This section determines the strain along [010] under uniaxial stress at which the band gap of Si2GeN4 (Cc) equals 3.15 eV to within 0.01 eV, using PBE calculations in GPAW 26.7.0. Calculations can be carried out only at -0.5, 0, +0.5 and +1 %.

The first run, at 0 %, gives 3.25 eV. This exceeds the target. To establish which way the value changes, a second run is made at −0.5 %, with the result 3.29 eV.

From a linear estimate based on the last two runs, the target lies at about +1.25 %. The next run is therefore made at +1 %, the nearest available setting, and gives 3.14 eV. With this result inside the tolerance, the search ends.

The following table collects all runs described above, in chronological order.

| strain (%) | band gap (eV) |
|---|---|
| 0 | 3.25 |
| −0.5 | 3.29 |
| 1 | 3.14 |